**The share of In replaced by Al needed for a chosen density in InAgSe2 (I-42d)**

For InAgSe2 (I-42d), which share of In replaced by Al brings the density to 5.258 g/cm³, within 0.040 g/cm³? We calculate it with PBEsol, using VASP. The settings we can actually compute are 0, 25, 50, 75 and 100 %, and no others.

At 0 % the result is 5.784 g/cm³. The first run used an end of the available range and gave a value above the target. Only settings on one side remain, so 25 % is run next. It gives 5.626 g/cm³. Fit a straight line to the last two results and the target lands at roughly 83 %. At 75 %, the nearest setting, we get 5.259 g/cm³. This is close enough to 5.258 g/cm³, within the tolerance. The search ends after three runs.

Laid out in one table, in the order they were done, the runs look like this:

```
share replaced (%),density (g/cm³)
0,5.784
25,5.626
75,5.259
```